Which of 15 crystals that contain niobium has an effective electron mass of 1.242 mₑ, to within 0.040 mₑ? The effective electron mass is obtained candidate by candidate from PBEsol calculations in VASP.

Values of band gap for the candidates, obtained in earlier calculations, are collected in the table below.

\begin{tabular}{lrr}
\hline
candidate & structure & band gap (eV) \\
\hline
BaScNbSnO6 & R3m & 2.11 \\
SrLi2TaNbO7 & P4/mmm & 1.58 \\
LaNbPb2O6 & Pmm2 & 1.79 \\
NaSrHfNbO6 & F-43m & 2.49 \\
Nb4Fe4Sb3As & P-43m & 0.47 \\
Sc2TaNbO8 & Cm & 3.32 \\
NbPb2BiO6 & Pmm2 & 1.38 \\
YNbO4 & C2/m & 3.35 \\
TiNbAlO6 & P4\_2nm & 1.87 \\
BaNaTiNbO6 & F-43m & 1.65 \\
NbAlO4 & P2/c & 3.22 \\
TaNbAl2O8 & P2 & 3.31 \\
TaNb3N4 & Cm & 0.35 \\
TaNbIn2O8 & P2 & 3.35 \\
Ta3NbO10 & P4mm & 1.25 \\
\hline
\end{tabular}

Earlier results for crystals that contain niobium show that those with a larger band gap mostly have a larger effective electron mass. This trend guides the choice of candidates.

The first candidate is LaNbPb2O6, with an effective electron mass of 0.395 mₑ. Since the result is too low, YNbO4 is chosen next for its larger band gap (3.35 eV). Its calculation yields 1.207 mₑ. With its result inside the tolerance, this crystal is the one sought, and no further candidates are examined.